**Mean nearest-neighbour distance of CsRbCl2 (P4/mmm) as a function of biaxial strain in the (001) plane**

At which biaxial strain in the (001) plane does the mean nearest-neighbour distance of CsRbCl2 (P4/mmm) reach 3.57 Å, within 0.01 Å? We answer this with PBE calculations in VASP. Settings available for runs: -1, 0, +1 and +2 %. Intermediate values are not covered.

At 0 %, the calculation gives 3.53 Å.

So far the result is too low. It is known that stretching a crystal usually moves its atoms apart, so +1 % is the next setting to try. It gives 3.55 Å.

From a linear estimate the target lies at about +2.0 %. Running at the nearest setting, +2 %, yields 3.58 Å.

With this result inside the tolerance, the search is complete.